To find the pressure at which the lattice parameter c of Sc2AlGaO6 (Cm) comes to 6.317 Å (within 0.004 Å), I did a series of MACE-MPA-0 calculations with MACE 0.3.16. Only 0, 4, 8 and 12 GPa are available as settings for these runs.

I started at 0 GPa, which gave 6.368 Å.
With the current value too high, and given that pressure usually shortens the lattice parameters, the sensible next step was 8 GPa. It produced 6.317 Å.
With that, the target of 6.317 Å is met within the tolerance, and the search is done.